A target electron affinity among films that contain copper

The question here is which of 10 films that contain copper has an electron affinity of 2.0 eV, within 0.1 eV. The electron affinity is calculated for one candidate at a time with PBE in SIESTA. From earlier calculations, the band gap is available for every candidate. These values appear in the table that follows.

| candidate | crystal structure | film | band gap (eV) |
|---|---|---|---|
| SrCuO2(001) | Cmcm | 4.0 Å | 0.365 |
| CuAgBr2(11-20) | R3m | 8.4 Å | 1.260 |
| CuAuI2(11-20) | P3m1 | 6.7 Å | 1.706 |
| LaCuO2(11-20) | – | 8 Å, La at the surface | 2.293 |
| LaInCu2O4(11-20) | – | 8 Å, In at the surface | 1.266 |
| LiCuS(11-20) | P6_3/mmc | 7.8 Å | 2.307 |
| GaCuSeS(11-20) | P3m1 | 7.9 Å | 0.607 |
| GaCuSe2(110) | I-42d | 4.0 Å | 1.890 |
| BaSrCuO3(010) | Imm2 | 8.1 Å | 0.507 |
| CuScO2(11-20) | P6_3/mmc | 6.5 Å | 2.421 |

Earlier results for films that contain copper show that those with a larger band gap mostly have a smaller electron affinity. This guides the choice among the candidates.

The first candidate is GaCuSeS(11-20), with an electron affinity of 4.3 eV.

Too high a result points to a larger band gap, and CuScO2(11-20), at 2.421 eV, is calculated next, yielding 2.0 eV.

With this result inside the tolerance, the search among crystals ends after two runs.